Target effective hole mass in crystals of three elements

Goal: find one of 13 crystals of three elements with an effective hole mass of 0.49 mₑ, within 0.02 mₑ. Candidates are calculated one by one with PBE+D3 in CP2K.

The table lists the band gap of each candidate from earlier calculations.

```
candidate,structure,band gap (eV)
Al6AsP5,P3m1,1.36
Na3HI2,P4/mmm,3.32
MgZn2Te3,Imm2,1.53
Al4GaAs5,Imm2,1.50
GaAlSb2,P-4m2,0.41
GaAl3N4,Cm,3.58
Al4SbAs3,Amm2,0.84
CdPbTe2,P3m1,0.59
LiCuS,P6_3/mmc,0.93
AlGa2P3,P3m1,1.69
Al4SbAs3,P3m1,0.57
MgZn3S4,Cm,2.30
Al2SbP,P-4m2,0.62
```

In earlier results for crystals of three elements, the band gap and the effective hole mass mostly rise together. A larger band gap points to a larger effective hole mass. This guides the search.

First candidate: LiCuS. Result: 0.30 mₑ. Below the target, so we move to a larger band gap. Al4GaAs5 has 1.50 eV and gives 0.20 mₑ. Against the rule of thumb, Al4GaAs5 moved away from the target. Other factors than band gap matter too. We go on. A result below the target calls for a crystal with a larger band gap. The next candidate, MgZn3S4 (2.30 eV), gives 0.50 mₑ. The search is complete. This is the crystal it was looking for.